## Searching among crystals of space group Pm-3m for a chosen minimum direct gap

Suppose we need a crystal with a minimum direct gap of 1.000 eV, within 0.200 eV, and we have 14 crystals of space group Pm-3m to choose from. The minimum direct gap is calculated with HSE06 in VASP 6.6.1, one candidate at a time. Before these calculations, the crystal structures had already been relaxed with a different method, PBEsol. For each candidate the mean atomic mass is known in advance, as the following table shows.

```
candidate,mean atomic mass (u)
Sr3BiAs,109
Mg3AsH3,22
ScIn3N4,56
Mg3CdO4,31
MgB6,13
Ca3ZnO4,31
Na3AuO,56
Li3ClO,14
SnPb3Te4,156
Pb4Se3S,137
Sr3ZnO4,49
Li3AuO,47
Sr3SbN,80
Sr3SbAs,92
```

We can let earlier results guide the search. Among crystals of space group Pm-3m, those with a higher mean atomic mass have mostly shown a smaller minimum direct gap.

We begin with Mg3CdO4, whose minimum direct gap comes out as 4.737 eV. To bring the value down toward the target, we pick a crystal with a higher mean atomic mass, namely Pb4Se3S with 137 u. It yields 0.514 eV. A linear estimate from the last two results gives a mean atomic mass of about 125 u. The closest remaining candidate is Sr3BiAs, at 109 u. The result is 0.207 eV. With Sr3BiAs, the value went the wrong way, so the mean atomic mass cannot be the only thing that counts. The search goes on. To bring the value up toward the target, we pick a crystal with a lower mean atomic mass, namely Sr3SbAs with 92 u. It yields 0.786 eV. Estimate by straight line: mean atomic mass ≈ 86 u. Next Sr3SbN (80 u): 0.932 eV. With this result we have found the crystal we were after, and no further calculations are needed. In total, the search for 1.000 eV took five runs.